The pressure is sought at which the lattice parameter a of Ta2NbVN4 (P3m1) reaches 3.0913 Å, within 0.0020 Å. This is answered by calculations with r2SCAN in VASP 6.6.1. Available settings: 0, 1.5, 3, 4.5 and 6 GPa. No other settings can be run.

The search is started at 0 GPa. The result is 3.1219 Å. 1.5 GPa is chosen next. The reason is that the current value is too high and pressure usually shortens the lattice parameters. The run at 1.5 GPa gives 3.1137 Å. From a linear estimate, the target is expected near 5.6 GPa. So 6 GPa is used, as the closest setting. The result is 3.0902 Å. The tolerance is met, so no further runs are needed.